Matching a required band gap within a set of crystals of two elements

Among 12 crystals of two elements, one with a band gap of 3.5 eV (within 0.2 eV) is sought. Candidates are calculated one after the other with DD-r2SCANH in VASP. All structures were relaxed with HSE06 before these calculations were carried out.

The mean atomic mass is already known for every candidate and is listed below.

\begin{tabular}{lr}
\hline
candidate & mean atomic mass (u) \\
\hline
SnSe2 (Fd-3m) & 92.2 \\
HgTe (P3\_221) & 164.1 \\
Al2O3 (R-3c) & 20.4 \\
ZrO2 (I4\_1/amd) & 41.1 \\
ZrO2 (fluorite) & 41.1 \\
ZnTe (P6\_422) & 96.5 \\
SiGe (zinc blende) & 50.4 \\
TeO2 (P4\_12\_12) & 53.2 \\
LiN3 (R-3m) & 12.2 \\
GaN (zinc blende) & 41.9 \\
CdS (P4\_2/mnm) & 72.2 \\
SiC (P6\_3mc) & 20.0 \\
\hline
\end{tabular}

Since earlier results for crystals of two elements show that a smaller band gap is mostly found together with a higher mean atomic mass, the candidates were chosen accordingly.

The first candidate is SiGe, for which a band gap of 1.1 eV is obtained. Too low a value is obtained, so the search moves to a lower mean atomic mass. LiN3, at 12.2 u, gives 7.0 eV. Too high a value is obtained, so the search moves to a higher mean atomic mass. GaN, at 41.9 u, gives 3.4 eV. The result lies within tolerance, so this is the crystal being searched for.